## Screening of crystals of space group Cm for a chosen value of the mean nearest-neighbour distance

Using VASP at the PBE level, I search 15 crystals of space group Cm for a mean nearest-neighbour distance of 2.125 Å, with a tolerance of 0.040 Å, calculating one candidate at a time.

Below, the candidates are listed with their mean atomic mass, which is already known.

```
candidate      mean atomic mass (u)
GaInBN3                       39.56
NbW2Mo2                      130.50
B5SbP6                        30.14
Ni2PdPtIr4Si8                 88.28
BaPbBiSbS6                    86.76
ZnSn2O3                       58.47
AlGa6Sb7                      92.69
Sc3CoBC3                      30.08
Hg2Pb2Te3Se                  159.67
ZrTaNbN3                      67.85
Sc2In3BN6                     44.10
BaSrMg2                       68.39
Al2GaBP4                      32.30
ZrTa2CN2                      82.19
TaNb3Sb2As2                  106.63
```

I guide the selection by a trend seen in earlier results for crystals of space group Cm: a higher mean atomic mass mostly comes with a larger mean nearest-neighbour distance.

1. A first calculation for NbW2Mo2 yields 2.739 Å.
2. Since the value is too high, the next candidate should have a lower mean atomic mass. I take BaPbBiSbS6 (86.76 u), which yields 2.659 Å.
3. The value lies above the target, so I select GaInBN3, with a lower mean atomic mass of 39.56 u. I find 1.778 Å.
4. From a linear estimate based on the last two results, I expect the target near a mean atomic mass of 58.15 u. The nearest remaining candidate is ZnSn2O3, at 58.47 u, which yields 2.140 Å.

ZnSn2O3 meets the target with 2.140 Å, reached after four runs.